Among 9 crystals that contain iodine, we look for one with a static permittivity of 19.64, within 0.60. Each candidate is calculated in turn with PBE+D3(BJ) in the unnamed plane-wave code. The candidates and their band gaps, as found in earlier calculations, are these:

| candidate | band gap (eV) |
|---|---|
| ZrPI (P3m1) | 1.4 |
| BeIBr (Ima2) | 4.5 |
| ZrHf3P4I4 (P3m1) | 1.5 |
| Sc2I3Br3 (R3) | 2.1 |
| BeI2 (Ibam) | 3.8 |
| Zr3HfP4I4 (P3m1) | 1.4 |
| Be2IBr3 (Cm) | 4.9 |
| La2I3Cl3 (Amm2) | 1.9 |
| SbI3 (R-3) | 2.0 |

Earlier results for crystals that contain iodine show that those with a larger band gap mostly have a lower static permittivity. This guides the choice among the candidates.

1. We begin with BeI2. Its static permittivity comes out as 4.90.
2. The result is below the target. We turn to ZrPI, whose band gap is smaller at 1.4 eV, and obtain 19.73.

The search stops here, since this crystal meets the requirement. It took two runs.